### Finding the strain along [1-100] under uniaxial stress that gives Al2SbAs (P3m1) a chosen mean nearest-neighbour distance

The target is a mean nearest-neighbour distance of 2.5177 Å for Al2SbAs (P3m1), with a tolerance of 0.0004 Å. We vary the strain along [1-100] under uniaxial stress and calculate each setting with LDA in VASP. Keep in mind that calculations can be run only at -1, 0, +1 and +2 %, so the answer has to be one of these settings.

At 0 %, the first calculation gives 2.5161 Å.

The result so far is too low, and stretching a crystal usually moves its atoms apart. On that basis the search continues with +2 %, which returns 2.5198 Å.

From the last two runs, a linear estimate gives about +0.9 %. At +1 %, the nearest available setting, the result is 2.5179 Å.

This meets the target of 2.5177 Å within the tolerance, so no further runs are needed.

The following table gathers the runs described so far, in the sequence in which they were made.

| strain (%) | mean nearest-neighbour distance (Å) |
|---|---|
| 0 | 2.5161 |
| 2 | 2.5198 |
| 1 | 2.5179 |